Calculations with rSCAN, performed in GPAW 26.7.0, are used to locate the biaxial strain in the (001) plane at which ZnSe (zinc blende) has a density of 5.352 g/cm³, within 0.006 g/cm³. Calculations are available only at the following settings: -2.4, -1.6, -0.8 and 0 %.

The search begins at 0 %, where the result is 5.313 g/cm³. It is well established that stretching a crystal usually lowers its density. As the current result was too low, the setting −0.8 % was the sensible next choice, and it returned 5.349 g/cm³. That is close enough to the target of 5.352 g/cm³, so the search stops after two runs.